Which of 12 films with (11-20) faces that contain selenium has an ionisation energy of 4.64 eV, within 0.07 eV? Candidates are calculated one at a time, using PBE in Quantum ESPRESSO 7.5. Earlier calculations supply the band gap for each candidate. The table below gives them.

| candidate | crystal structure | film | band gap (eV) |
|---|---|---|---|
| Pb3TeSeS(11-20) | P3m1 | 4.4 Å | 1.55 |
| SnPb4Se5(11-20) | R-3m | 8.7 Å | 0.95 |
| ZnCd2SeS2(11-20) | P3m1 | 6.2 Å | 1.75 |
| SnPbSeS(11-20) | R3m | 6.4 Å | 0.47 |
| Y2SeO2(11-20) | P-3m1 | 5.8 Å | 1.76 |
| La2Se2S(11-20) | P-6m2 | 7.0 Å | 0.79 |
| Zn4CdSe5(11-20) | R3m | 6.2 Å | 1.76 |
| Cd5SeS4(11-20) | R3m | 4.2 Å | 2.02 |
| Zn5Te3Se2(11-20) | R3m | 6.4 Å | 1.76 |
| InCuSeS(11-20) | R3m | 4.0 Å | 1.39 |
| ZnHgSeS(11-20) | R3m | 8.3 Å | 1.14 |
| BeSe(11-20) | – | 11 Å, Se at the surface | 3.12 |

Among films with (11-20) faces that contain selenium, a larger band gap mostly goes with a higher ionisation energy. Earlier results show this. The choice of candidate follows it.

The first candidate is Zn4CdSe5(11-20). Its ionisation energy comes out at 5.69 eV. Too high. La2Se2S(11-20), with a smaller band gap of 0.79 eV, comes next. It yields 3.52 eV. The linear estimate calls for a band gap near 1.29 eV. The closest remaining candidate is InCuSeS(11-20), with 1.39 eV. The result is 5.44 eV. By a linear estimate, the target lies near a band gap of 1.14 eV. The next candidate is ZnHgSeS(11-20) (1.14 eV), the closest left. It gives 5.75 eV. The rule of thumb fails for ZnHgSeS(11-20). The result moved away from the target. The band gap is only a partial guide. Because the last result was too high, SnPb4Se5(11-20), with a smaller band gap of 0.95 eV, was calculated next and gave 4.60 eV. This crystal meets the target of 4.64 eV. The search stops.